A target minimum direct gap among crystals of three elements

We have 13 crystals of three elements and want the one whose minimum direct gap is 2.3 eV, give or take 0.3 eV. Using HSE06@PBE in GPAW 26.7.0, we compute the minimum direct gap candidate by candidate. The structures used here had already been relaxed with PBE.

We start from the known mean atomic mass of each candidate:

```json
[
  {"candidate": "Sr2HfO4", "structure": "I4/mmm", "mean atomic mass (u)": 59.68},
  {"candidate": "GeSnO4", "structure": "I-4", "mean atomic mass (u)": 42.56},
  {"candidate": "MgZnO2", "structure": "P-6m2", "mean atomic mass (u)": 30.42},
  {"candidate": "MgCd2Se3", "structure": "P6_3mc", "mean atomic mass (u)": 81.01},
  {"candidate": "In3ICl2", "structure": "P-6m2", "mean atomic mass (u)": 90.38},
  {"candidate": "CaMgF4", "structure": "P4/mmm", "mean atomic mass (u)": 23.40},
  {"candidate": "Ba3HfF10", "structure": "Pmmm", "mean atomic mass (u)": 55.75},
  {"candidate": "Li2HfF6", "structure": "P-31m", "mean atomic mass (u)": 34.04},
  {"candidate": "SrReH9", "structure": "P6_3/mmc", "mean atomic mass (u)": 25.72},
  {"candidate": "Al2AsP", "structure": "R3m", "mean atomic mass (u)": 39.96},
  {"candidate": "CaGe2O5", "structure": "P-1", "mean atomic mass (u)": 33.17},
  {"candidate": "Al2B3As5", "structure": "C2", "mean atomic mass (u)": 46.10},
  {"candidate": "CdZnS2", "structure": "R3m", "mean atomic mass (u)": 60.48}
]
```

For crystals of three elements, earlier results suggest a simple rule: a higher mean atomic mass mostly means a smaller minimum direct gap. We follow it here.

Starting with CaGe2O5, we get 4.1 eV. The value is too high. Going to a higher mean atomic mass, the next candidate is GeSnO4 at 42.56 u, giving 4.6 eV. Contrary to the tendency, the result for GeSnO4 moves away from the target. Other factors besides the mean atomic mass matter, and we go on. Since the result is above the target, we pick CdZnS2, with a higher mean atomic mass of 60.48 u. Result: 2.2 eV. That is within the tolerance, so the search is over.